# Finding the share of La replaced by Y that gives LaN (rock salt) a target volume per atom

To find the share of La replaced by Y at which LaN (rock salt) has a volume per atom of 15.79 Å³ (within 0.20 Å³), I ran a series of r2SCAN calculations in VASP. Calculations can only be run at the following settings: 0, 25, 50, 75 and 100 %.

At 0 %, the calculation gives 18.61 Å³.

An extreme setting was used first, and the value it produced is too high. The remaining options are all on one side, so the next run is at 50 %, with the result 16.74 Å³.

Drawing a straight line through the two most recent points puts the target near 75 %, so the next run is at 75 %, the closest setting available, and it yields 15.74 Å³.

With the result inside the tolerance, the search stops at this point.